# Tuning the product of resistivity and mean free path of IrO2 (rutile) by strain along [001] under uniaxial stress

Calculations with PBEsol in the unnamed code are used to find the strain along [001] under uniaxial stress at which IrO2 (rutile) attains a product of resistivity and mean free path of 11.907 ×10⁻¹⁶ Ω m², to within 0.004 ×10⁻¹⁶ Ω m². Runs can be carried out at -3, -1.5, 0, +1.5 and +3 %, and at no other setting.

A first calculation at 0 % yields 11.897 ×10⁻¹⁶ Ω m². As the value falls short of the target and the direction of change is not yet known, a further run at −1.5 % is made. It yields 11.854 ×10⁻¹⁶ Ω m². The last step moved in the wrong direction, so the next run is made on the other side, at +1.5 %. It gives 11.906 ×10⁻¹⁶ Ω m². This satisfies the tolerance, which concludes the search.

The table below collects the runs described above in chronological order.

| strain (%) | resistivity × mean free path (×10⁻¹⁶ Ω m²) |
|---|---|
| 0 | 11.897 |
| −1.5 | 11.854 |
| 1.5 | 11.906 |